## A worked example: setting the volume per atom of InP (zinc blende) through the biaxial strain in the (111) plane

This section shows how the biaxial strain in the (111) plane needed for a volume per atom of 26.490 Å³ in InP (zinc blende) can be found by calculation. We accept a deviation of 0.040 Å³ and use MACE-MPA-0 in MACE. The available settings are limited to -0.75, 0, +0.75 and +1.5 %, and the answer must be sought among these.

Our starting point is 0 %, which gives 26.720 Å³. The value so far is too high. We know that stretching a crystal usually gives it more volume, so the next setting to try is -0.75 %. It gives 26.463 Å³. This lies within the tolerance, and we stop the search at this point. Interpolation between the runs places the exact value of 26.490 Å³ at about -0.671 %.